Finding the biaxial strain in the (0001) plane that gives BaMg2P2 (P-3m1) a chosen volume per atom

For BaMg2P2 (P-3m1), a volume per atom of 24.75 Å³ is targeted, with a tolerance of 0.05 Å³. The biaxial strain in the (0001) plane is varied, and each setting is calculated with WC in GPAW 26.7.0. The search is restricted to 0, +0.75, +1.5 and +2.25 %, since runs are possible at these settings alone.

At +1.5 %, the result is 25.16 Å³. The value obtained so far was too high. It is known that stretching a crystal usually gives it more volume. The next run therefore used +0.75 %, on the side this points to. It gave 24.90 Å³.

A linear estimate puts the target at roughly +0.32 %. The nearest setting, 0 %, gives 24.64 Å³. The settings 0 % and +0.75 % are adjacent in the available range. The target, 24.75 Å³, falls between their results. Neither result is within the tolerance, so no setting meets the target. The nearest result comes from 0 % and is 24.64 Å³. Linear interpolation between the two places the target at about +0.32 %.